## A target formation energy among crystals of space group P6_3/mmc

We now seek, among 12 crystals of space group P6_3/mmc, a crystal with a formation energy of -3.0275 eV/atom, allowing 0.1000 eV/atom. The formation energy is obtained with LDA in the unnamed plane-wave code for one candidate after another.

The table below lists the mean nearest-neighbour distance of each candidate, as known from earlier calculations.

```
candidate  mean nearest-neighbour distance (Å)
VC                                       1.963
MnMoN2                                   2.052
ScAlO3                                   1.894
CeMg2Cu9                                 2.512
Mn3Ge                                    2.448
HgPd3                                    2.746
GeO2                                     1.706
ZnPd3                                    2.678
SiO2                                     1.597
NbPbS2                                   2.551
Na2MgCd                                  3.013
MnPtGe                                   2.524
```

The choice is guided by what earlier results show for crystals of space group P6_3/mmc: a larger mean nearest-neighbour distance usually comes with a higher formation energy.

1. The first candidate is MnPtGe, whose formation energy comes out as -0.1770 eV/atom.
2. The result lies above the target. We therefore turn to a crystal with a smaller mean nearest-neighbour distance, namely SiO2 (1.597 Å), and obtain -3.0964 eV/atom.

This crystal is therefore the one we were looking for.